We are looking among 12 crystals that contain hafnium for one with a formation energy of −0.42 eV/atom, give or take 0.07 eV/atom. Candidates are calculated one by one with revTPSS in VASP.

The mean nearest-neighbour distance for each candidate is already known from earlier calculations:

```
candidate	structure	mean nearest-neighbour distance (Å)
HfTiCN	R3m	2.1987
Zr3HfN4	Pm-3m	2.2826
HfPbO3	cubic perovskite	2.2343
Hf2SiGeO8	Imm2	1.8727
HfAl3	I4/mmm	2.8070
HfN	zinc blende	2.1149
HfSnO4	I4_1/amd	1.9869
KLaHf2O6	P4/mmm	2.2099
HfGeO4	P-42_1m	1.9508
HfPtSi	half-Heusler	2.6147
HfTiC2	P4/mmm	2.2409
HfMoN2	P4/mmm	2.2069
```

Earlier results for crystals that contain hafnium show that a larger mean nearest-neighbour distance mostly goes with a higher formation energy. We use that to guide the choice.

Our first run is on HfMoN2, which gives −1.00 eV/atom. The result is below target, so a larger mean nearest-neighbour distance is called for. Zr3HfN4 has 2.2826 Å and comes out at −1.86 eV/atom. Zr3HfN4 moved us further from the target, contrary to the rule of thumb. So mean nearest-neighbour distance alone does not decide it, and we continue. We fell short, so the next pick has a larger mean nearest-neighbour distance. That is HfPtSi, with 2.6147 Å, giving −0.97 eV/atom. Since the value is too low, we try HfAl3, which has a larger mean nearest-neighbour distance of 2.8070 Å. Result: −0.41 eV/atom. This crystal fits the requirement, which wraps up the search after four runs.